We look for a crystal with a longitudinal speed of sound of 4.17 km/s, give or take 0.10 km/s, among 12 crystals of three elements. The calculations use PET-OMat-S in UPET and are done for one candidate at a time.

We start from known values. The volume per atom of each candidate has been calculated before, and the table shows the results.

```
candidate,structure,volume per atom (Å³)
CoPdGe,P4/nmm,13.86
Sc3CoCu2,P-3m1,16.48
TaNb2C3,C2/m,11.37
GaIn3S6,R3,21.84
ZrTi3Si4,Cmc2_1,15.73
SrZn3Ga,I4mm,20.89
Hf3Ti2N5,Immm,10.93
Ag2SiTe3,Cmc2_1,31.29
InAu2Pd,Pmmm,17.98
In2TlP3,I-4m2,27.13
Ti3TaSi4,Pmm2,15.23
NbInPt,half-Heusler,20.69
```

Earlier calculations on crystals of three elements show that the longitudinal speed of sound mostly decreases as the volume per atom increases. This rule, which we apply only to crystals of three elements, guides the choice.

1. A calculation for NbInPt comes first and yields 4.55 km/s.
2. Since the value is too high, we look for a larger volume per atom. GaIn3S6, at 21.84 Å³, gives 4.70 km/s.
3. The value for GaIn3S6 is further from the target than before. This shows that the volume per atom alone does not fix the result, and the search continues. Since the value is too high, we look for a larger volume per atom. In2TlP3, at 27.13 Å³, gives 4.11 km/s.

The result fits the target of 4.17 km/s, so this is the crystal we wanted. In all, the search took three runs.